The task is to find the pressure at which In3Cu5O4 (Cm) has a volume per atom of 15.0 Å³, within 0.1 Å³, using r2SCAN calculations in VASP. Here the choice is restricted: a run can be set up at 0, 2.5, 5 and 7.5 GPa, but nowhere else.

The first run, at 0 GPa, gives 15.8 Å³. It is well established that pressure lowers the volume per atom. Given that the current value is too high, 2.5 GPa is the natural next choice, and it yields 15.3 Å³. A linear estimate puts the target at about 4.0 GPa. With 5 GPa as the closest available setting, the calculation returns 14.9 Å³. Close enough: the search is complete.